### Finding the biaxial strain in the (0001) plane that gives NaNbO3 (R-3) a wanted strain normal to the plane

Question: what biaxial strain in the (0001) plane gives NaNbO3 (R-3) a strain normal to the plane of 1.414 %, within 0.100 %? Runs at several settings with PBEsol in the unnamed plane-wave code answer it. Possible runs are restricted to the settings -2, -1, +1 and +2 %.

The first run, at +1 %, gives −0.616 %.
Current value: too low. Because a crystal that is stretched in a plane usually gets thinner across it, the search moves toward −2 %. Result: 1.373 %.
Since this lies within the tolerance, the setting is accepted and the search ends.